Our target is an effective electron mass of 0.46 mₑ, within 0.01 mₑ, among 14 crystals of space group P3m1. The effective electron mass is calculated one crystal at a time with r2SCAN in VASP.

From earlier calculations we already know the minimum direct gap of each candidate:

```
candidate	minimum direct gap (eV)
Li3LaAsP	1.2
ZnCd7Se8	1.1
Cd3Te2Se	0.7
Zn5Hg3SeS7	0.6
BaAlGeH	1.4
YGaBN3	2.1
Al4SbAs3	1.0
ZrSi3C4	1.4
Zn5HgTe3S3	0.5
B2PN	1.2
SrAlGeH	1.6
Mg3Zn2CdSe6	1.8
Al3GaIn4N8	0.9
Sc3GaIn4N8	1.2
```

Earlier results for crystals of space group P3m1 show that those with a larger minimum direct gap mostly have a larger effective electron mass. We use this to guide the choice.

1. Starting with Cd3Te2Se, we get 0.10 mₑ.
2. Since the result is below the target, we pick Li3LaAsP, with a larger minimum direct gap of 1.2 eV. Result: 0.34 mₑ.
3. The value is too low. Going to a larger minimum direct gap, the next candidate is BaAlGeH at 1.4 eV, giving 0.46 mₑ.

Close enough to 0.46 mₑ. This crystal is the one we were after.